This section determines the biaxial strain in the (0001) plane for which the density of SiPb3S8 (R-3m) is 5.15 g/cm³ within 0.01 g/cm³. All runs use PET-MAD-S 1.6 in UPET. Runs are available at -0.8, 0, +0.8 and +1.6 % and at no intermediate or further settings.

Starting at +0.8 %, the calculated value is 5.04 g/cm³. The result so far is too low. Since stretching a crystal usually lowers its density, the next run used -0.8 %, which gave 5.16 g/cm³. The result is within the tolerance, which ends the search. In total, two runs were needed. Interpolated between the calculated points, the setting for exactly 5.15 g/cm³ is about -0.667 %.